The task is to identify which of 12 crystals that contain gallium reaches a mean nearest-neighbour distance of 2.368 Å within 0.010 Å. Calculations with PBE in GPAW treat one candidate at a time.

The mean atomic mass of each candidate is already known and is listed below.

```
candidate	structure	mean atomic mass (u)
Al3GaCo4	Im-3m	48.3
Al2Ga2SbAs3	R3m	67.5
Mg2GaCuS4	I-42m	38.8
Cs3RbGa4S8	C2	63.7
TiZnGa2	P4/mmm	63.2
Ga3Ru2	P6_3/mmc	82.3
Ga5Sb4As	Imm2	91.1
Al2GaAs2P	Cm	50.8
CsRb3Ga4S8	C2	57.8
GaIn4CuS8	F-43m	60.6
Ta2Ga3	P4/m	114.2
GaInSbP	Pmm2	84.3
```

The choice of candidates is guided by earlier results for crystals that contain gallium, in which a higher mean atomic mass mostly coincides with a larger mean nearest-neighbour distance.

The first candidate is Ta2Ga3, with a mean nearest-neighbour distance of 2.676 Å.

Too high a value calls for a lower mean atomic mass, so GaIn4CuS8 (60.6 u) follows. It gives 2.432 Å.

The last two results, joined by a straight line, point to a mean atomic mass of about 46.5 u. Al3GaCo4, with 48.3 u, is the closest remaining candidate and gives 2.482 Å.

The value for Al3GaCo4 departs from the expected trend and moves away from the target. This shows that the mean atomic mass is not the sole influence. The search continues. To bring the value down, the next candidate is Mg2GaCuS4, with a lower mean atomic mass of 38.8 u. Its result is 2.367 Å.

With this result the search for a crystal matching 2.368 Å is complete.